The search concerns GeSnTeS (P4/mmm): which pressure gives a volume per atom of 25.272 Å³, within 0.200 Å³? It is carried out with MACE-MPA-0 in MACE 0.3.16. Runs are restricted to the settings 0, 2, 4 and 6 GPa.

A first run at 0 GPa gives 26.488 Å³. The value so far is too high. Since pressure lowers the volume per atom, 4 GPa was run next. It gave 24.800 Å³. A linear estimate from the last two runs puts the target near 2.9 GPa. The closest setting available is 2 GPa, which gives 25.558 Å³. 2 GPa and 4 GPa are neighbouring settings. The target of 25.272 Å³ lies between their results, but neither is within the tolerance. The closest is 2 GPa, with 25.558 Å³. Linear interpolation between the two results puts the target at about 2.8 GPa.